Question: which of 16 crystals that contain titanium has a transverse speed of sound of 3.7 km/s, within 0.1 km/s? Transverse speed of sound was calculated one candidate at a time with PBEsol in the unnamed code. The table lists the volume per atom for each candidate, from previous calculations.

```
candidate           structure  volume per atom (Å³)
TiVO4                    Pnc2                   9.8
TiTa2N3                  Amm2                  10.3
TiBiO3       cubic perovskite                  12.0
Ba2CaTi3O9               Cmmm                  12.1
HfTiGe2                 P-6m2                  17.2
Ti2AlCu                P4/mmm                  14.6
TiMoC                  I4_1md                  12.6
Hf2TiMoN4              I4/mmm                  10.6
ZrTiGe                   Cmcm                  17.9
TiWC2                    Pmm2                  10.4
BaTiS4                   C2/c                  26.7
HfTiC                    Cmmm                  14.4
Ti2MoSi4Ge2              C222                  14.1
MgTiTa2O8                  P2                  10.9
Hf2TiCN2                P-3m1                  11.0
TiAlCoCu                 P4mm                  12.7
```

The choice is guided by earlier results for crystals that contain titanium, where a larger volume per atom mostly came with a lower transverse speed of sound. TiAlCoCu first: 3.3 km/s. The result is too low. TiWC2, whose volume per atom is 10.4 Å³ and so smaller, gives 3.7 km/s. This crystal meets the target within the tolerance. Total: two runs.